**Finding the pressure at which InTl2I3 (Cmmm) reaches a given lattice parameter a**

Problem: find the pressure for which the lattice parameter a of InTl2I3 (Cmmm) equals 5.72 Å within a tolerance of 0.01 Å. Calculations use PBEsol in Quantum ESPRESSO. Consider only 0, 1.5, 3 and 4.5 GPa, since runs at any other setting are not possible here.

At 0 GPa, the calculation yields 5.82 Å. The value so far is too high. Since pressure usually shortens the lattice parameters, the next setting is 1.5 GPa. It gives 5.72 Å. This meets the target of 5.72 Å within the tolerance. The search ends after two runs.